# Lattice parameter a of Ga2TeSe2 (I4_1md) as a function of share of Se replaced by S

For Ga2TeSe2 (I4_1md), the share of Se replaced by S is sought at which the lattice parameter a equals 7.236 Å to within 0.010 Å. Each run uses PBEsol in VASP. Calculations are available only at 0, 25, 50, 75 and 100 %.

At 0 %, the first run yields 7.258 Å. The value from the first run, at the end of the range, is too high. The search therefore continues on the one remaining side with 50 %, which yields 7.154 Å. With the target bracketed by the runs at 0 % and 50 %, the next setting is 25 %, which gives 7.210 Å. Since 7.236 Å falls between the results for the neighbouring settings 0 % and 25 %, and neither result is within the tolerance, no setting is accepted. The closest is 0 %, with 7.258 Å. A straight line through both results meets the target at about 11 %.